To find a crystal among 9 crystals of space group P4mm whose net spin moment per atom equals 0.771 μB within 0.030 μB, we calculated the net spin moment per atom candidate by candidate using PBEsol in GPAW. The following table gives, for each candidate, the density of states near the Fermi level known from earlier calculations.

| candidate | DOS within 0.2 eV of the Fermi level (states/eV per atom) |
|---|---|
| Mn2Ag2SbAs | 0.37 |
| Mn2Au2SbAs | 0.52 |
| CrCoBi2O6 | 0.34 |
| Cr2Cu2AsP | 0.48 |
| Mn2Cu2SbAs | 0.36 |
| FeNi3Pd2 | 1.35 |
| BaYCuRuO5 | 0.42 |
| FeCo2Ni2Pt3 | 1.25 |
| CoAg | 0.98 |

Since earlier results for crystals of space group P4mm show that a larger net spin moment per atom is mostly found where the density of states near the Fermi level is higher, the search was directed accordingly. The search started with Mn2Ag2SbAs, whose net spin moment per atom comes out as 0.033 μB. This is below the target, so we turned to a crystal with a higher density of states near the Fermi level, namely CoAg (0.98 states/eV per atom), which gives 0.811 μB. As the value lies above the target, the search continued with Mn2Au2SbAs, which has a lower density of states near the Fermi level of 0.52 states/eV per atom and gives 0.053 μB. With the aim of reaching 0.771 μB, the search was guided by a rule that, together with the values computed so far, narrows the density of states near the Fermi level of the wanted crystal to between 0.52 states/eV per atom and 0.98 states/eV per atom. Since no candidate left untried has a density of states near the Fermi level in this window, the search stops at this point. In three runs, the nearest value was 0.811 μB, found for CoAg.